At which biaxial strain in its plane does the band gap of InTe (single layer) attain 1.518 eV, within a tolerance of 0.030 eV? This question is addressed by PBEsol calculations in FLEUR. The crystal structures entering these calculations had been optimized with PBE. In the present work, only the settings -2, -1, 0, +1 and +2 % were accessible to calculation.

We begin at 0 %, which gives 1.336 eV. This value is too low, and since a single run does not indicate the direction of change, a second run is made at +2 %. It gives 0.998 eV.

A linear estimate based on the last two runs places the target near -1.1 %. The closest available setting is -1 %, which yields 1.515 eV. At -1 %, the result of 1.515 eV satisfies the target of 1.518 eV, concluding the search after three runs.

The table below lists each of the runs discussed, in the order of execution.

```
strain (%),band gap (eV)
0,1.336
2,0.998
-1,1.515
```